Which pressure gives Ta2O5 (I4/mmm) the wanted lattice parameter c

Target: a lattice parameter c of 9.5042 Å for Ta2O5 (I4/mmm), within 0.0100 Å. The pressure is varied. Runs use PBEsol in GPAW. Runs are available only at 0, 2, 4 and 6 GPa.

Run 1 at 0 GPa gives 9.5897 Å.
The value is too high, and pressure usually shortens the lattice parameters. So 4 GPa comes next. It gives 9.4144 Å.
A straight line through the last two runs reaches the target at about 2.0 GPa. The nearest setting available is 2 GPa. It gives 9.5033 Å.
This meets the target of 9.5042 Å. No further runs.